Screening crystals of space group P312 for a target bulk modulus

Question: which of 8 crystals of space group P312 has a bulk modulus of 117.10 GPa, within 9.00 GPa? The bulk modulus is calculated with PET-MAD-S 1.6 in UPET, one candidate at a time. Each candidate's volume per atom, taken from earlier calculations:

```
candidate,volume per atom (Å³)
Al10WMo,15.064
Ti6V3WSi6,14.491
NaCaLaBr6,33.715
V6CN2,10.459
Ta6C2N,13.611
NaCaLaCl6,28.758
MoGePbO6,13.477
BaLiGaF6,14.530
```

Earlier results for crystals of space group P312 show that a larger volume per atom mostly goes with a lower bulk modulus, which guides the choice.

Starting with Ta6C2N, the calculated bulk modulus is 259.46 GPa. To come down, the next choice is NaCaLaCl6, whose volume per atom of 28.758 Å³ is larger. It gives 26.65 GPa. Since the result falls short of the target, the next candidate is chosen with a smaller volume per atom. This is Al10WMo, with a volume per atom of 15.064 Å³, and its calculation yields 127.47 GPa. Search closed without a match. The results so far and the search rule place the wanted crystal at a volume per atom between 15.064 Å³ and 28.758 Å³, but none of the untried candidates falls in that range. The closest result was that of Al10WMo, at 127.47 GPa.